Which of 12 crystals of space group Pm that contain oxygen has a volume per atom of 12.3 Å³, to within 0.2 Å³? Candidates are calculated one after another with MACE-MPA-0 in MACE. The mean atomic mass of each candidate is already known and is listed below.

| candidate | mean atomic mass (u) |
|---|---|
| TaBiP2O10 | 43.7 |
| MgZn2CuO4 | 35.3 |
| Mg3ZnSn2O8 | 36.0 |
| TiNb2WO8 | 45.5 |
| MgCdPb2O4 | 76.9 |
| Zn2CdGeO4 | 47.5 |
| MgSc2Ga2CdO8 | 35.3 |
| MgHg3O4 | 86.3 |
| La3Lu4YO12 | 69.9 |
| Li4Cd2SiGeO8 | 30.1 |
| CaHfTiPbO6 | 57.0 |
| Cu2H2SO | 29.5 |

Earlier results for crystals of space group Pm that contain oxygen show that those with a higher mean atomic mass mostly have a larger volume per atom. This trend guides the choice of the next candidate.

1. The initial calculation, for MgHg3O4, returns 16.8 Å³.
2. With the value too high, Zn2CdGeO4 is chosen next for its lower mean atomic mass of 47.5 u. The calculation returns 13.6 Å³.
3. The straight line defined by the last two results meets the target at a mean atomic mass of approximately 31.7 u. The next calculation is therefore for Li4Cd2SiGeO8, whose mean atomic mass of 30.1 u is the closest available, and it gives 12.0 Å³.
4. Too low. The search turns to MgZn2CuO4, whose mean atomic mass of 35.3 u is higher, and finds 12.2 Å³.

This crystal therefore meets the target of 12.3 Å³ within the tolerance and is the one sought.